At which biaxial strain in the (0001) plane does the band gap of AlN (wurtzite) come to 4.95 eV, within 0.03 eV? Calculations with r2SCAN+D4 in the unnamed code answer this. Results are available for 0, +1, +2 and +3 %, and nowhere in between.

A first calculation at +1 % yields 4.73 eV. At this point the value is too low. To find out which way to go, a run at +2 % is added, and it gives 4.52 eV. By a linear estimate from the last two runs, the target lies at about 0.0 %. Running at 0 %, the nearest available setting, gives 4.95 eV. With the target of 4.95 eV met within the tolerance, the search ends.